At what biaxial strain in the (0001) plane does the density of C (R-3m) come to 2.286 g/cm³, within 0.010 g/cm³? To answer this, we carried out rev-vdW-DF2 calculations with VASP 6.6.1. Runs could be performed only at -2, -1, 0, +1 and +2 %.

The search begins at +2 %, with a result of 2.137 g/cm³. Our value is too low. We know that stretching a crystal usually lowers its density, so the next setting to try is 0 %, and it yields 2.234 g/cm³. The linear estimate based on the last two runs is about -1.1 %. At -1 %, the nearest setting available, the result is 2.285 g/cm³. With 2.285 g/cm³ at -1 %, the target is met, after three runs.